The question is at which biaxial strain in the (111) plane the electron mean free path at 300 K of ScGa3 (Cu3Au type) comes to 9.38 nm, within 0.05 nm. It was answered by calculations with PBEsol using the unnamed code. No settings other than -2.25, -1.5, -0.75 and 0 % can be used in the calculations.

The search was begun at -0.75 %, where 8.65 nm was obtained. As the value was too low and the direction of change was not yet known, a second run was made at -2.25 %. It gave 9.38 nm. This lies within the tolerance, and the search was ended after two runs.